### Screening crystals of three elements by effective hole mass

The aim is to find, among 9 crystals of three elements, one with an effective hole mass of 0.30 mₑ to within 0.05 mₑ. Each candidate was calculated in turn with rSCAN in VASP.

Previous calculations provide the band gap for every candidate, listed below.

```
candidate	structure	band gap (eV)
Sc2Si2O7	Fd-3m	4.3
MgZnSe2	P3m1	2.2
In4AsP3	Cm	0.8
AlGa2Sb3	Imm2	0.8
MgSiO3	R3c	6.4
HfPtGe	half-Heusler	1.3
Al3InO4	Amm2	2.4
Hf3Si5C8	P-4	0.8
Tl3AsO3	R3m	1.5
```

The choice is guided by earlier results for crystals of three elements: in these, a larger band gap usually comes with a larger effective hole mass.

First up is Al3InO4: its effective hole mass comes out at 0.98 mₑ.

Too high. A smaller band gap should help, so In4AsP3 (0.8 eV) comes next, giving 0.16 mₑ.

Linearly, the target should lie at a band gap of about 1.1 eV. The nearest remaining crystal is HfPtGe (1.3 eV), which gives 0.31 mₑ.

So this is the one, and the search is complete after three runs.